# Search over the pressure for a desired lattice parameter a of Al4Cu11Ag (P-4m2)

We want to find the pressure at which Al4Cu11Ag (P-4m2) has a lattice parameter a of 3.640 Å, allowing a tolerance of 0.004 Å. The calculations use PBE in GPAW 26.7.0. The calculations are restricted to the following settings: 0, 3, 6 and 9 GPa.

The initial setting is 0 GPa, and it gives 3.689 Å. Because pressure usually shortens the lattice parameters, a result that is too high tells us which side of the range to try next. We therefore choose 3 GPa and obtain 3.663 Å. Based on a linear estimate through the last two runs, the target should lie at about 5.7 GPa. At 6 GPa, the nearest available setting, the result is 3.639 Å. The result is close enough to the target of 3.640 Å, and the search stops after three runs.